Search for the share of Zr replaced by Ti that brings the longitudinal speed of sound of ZrH2 (I4/mmm) to 5.6 km/s, within 0.1 km/s, using PBEsol calculations in VASP. Only 0, 25, 75 and 100 % can be run, and nothing else is available.

First run at 25 %: 5.8 km/s. That is above the target. With only one point the direction is unclear, so a second run at 0 %, giving 5.6 km/s. 5.6 km/s at 0 % meets the target of 5.6 km/s. Done in two runs.